# Matching a wanted longitudinal speed of sound among crystals of four elements

Which of 12 crystals of four elements has a longitudinal speed of sound of 5.0 km/s, within 0.2 km/s? To find out, the longitudinal speed of sound is calculated with MACE-MPA-0 in MACE, one candidate at a time.

From earlier calculations, the volume per atom of each candidate is already known:

```
candidate           volume per atom (Å³)
Ti4VCN4 (R3m)                        9.5
Mg3CdTe3Se (Pmm2)                   33.1
Mg2GaIn3O8 (R-3m)                   12.6
Nb2VCN2 (P-3m1)                     10.3
Sr2TiNbO6 (P4/mmm)                  13.0
ZrHfNi8As4 (Cmmm)                   13.5
KCa4AsO3 (P-6m2)                    24.2
TiTaNbIr9 (P4mm)                    15.0
KSn2BiO6 (C2/m)                     18.6
In4CdAs4Se (R3m)                    29.9
Ta2Nb2SiC3 (R3m)                    12.7
Rb2Y2S3O (Pm)                       25.7
```

Among crystals of four elements, a larger volume per atom has mostly gone with a lower longitudinal speed of sound in earlier results, and the search uses this to pick candidates.

Calculated first, Ti4VCN4 yields a longitudinal speed of sound of 9.2 km/s. The result lies above the target. We move to a crystal with a larger volume per atom, In4CdAs4Se (29.9 Å³), and get 3.8 km/s. A linear estimate from the last two results points to a volume per atom near 25.4 Å³. The closest remaining candidate is Rb2Y2S3O, with 25.7 Å³, and its result is 4.4 km/s. The last two results, taken along a straight line, suggest a volume per atom of about 21.5 Å³. Among the remaining candidates, KCa4AsO3 with 24.2 Å³ lies closest. Its result is 5.0 km/s. That is close enough to the target to end the search, after four runs, with this crystal.